Picking a crystal by its density of states near the Fermi level: a look at crystals that contain platinum

The search is for one of 16 crystals that contain platinum with a density of states near the Fermi level of 0.58 states/eV per atom, give or take 0.03 states/eV per atom. Each candidate is calculated in turn with PBEsol in VASP.

The volume per atom of every candidate is known from previous calculations. Here they are:

```
candidate       structure  volume per atom (Å³)
Au3Pt          Cu3Au type                 16.47
Co4NiCu2Pt           P2/m                 11.37
MnAl2CoPt4           R-3m                 13.95
PtRu3                Immm                 14.30
TiPt3Si4               Pm                 15.03
PtGe2                Pnnm                 17.42
Na2PtGeO4           P-3m1                 14.15
NiPtSi              I-4m2                 13.74
MnPtP        half-Heusler                 16.07
MnAlFePt            F-43m                 12.69
AlCoPt               P3m1                 13.05
Zn3Pt3Sn2           P-6m2                 16.52
Co2Pd3Pt2Si            Pm                 13.47
Al4NiPtRu2         P4/mmm                 13.08
VNiPt                Pmmm                 12.67
ZnPtGe2              Pnnm                 16.98
```

Among crystals that contain platinum, a larger volume per atom has mostly gone together with a lower density of states near the Fermi level in earlier results. That helps decide which candidate to try.

The search begins with VNiPt, giving 0.80 states/eV per atom. The value lies above the target. A crystal with a larger volume per atom should help, so MnAl2CoPt4 (13.95 Å³) is next, giving 0.90 states/eV per atom. MnAl2CoPt4 breaks the rule of thumb. Its result lies further from the target, which shows that the volume per atom alone does not decide the outcome. We need a lower result, so we take MnPtP, with a larger volume per atom of 16.07 Å³. The calculation gives 0.33 states/eV per atom. Drawing a straight line through the last two points suggests a volume per atom of roughly 15.14 Å³. The nearest remaining candidate is TiPt3Si4 (15.03 Å³), which gives 0.57 states/eV per atom. That settles it: this crystal is the one we were after.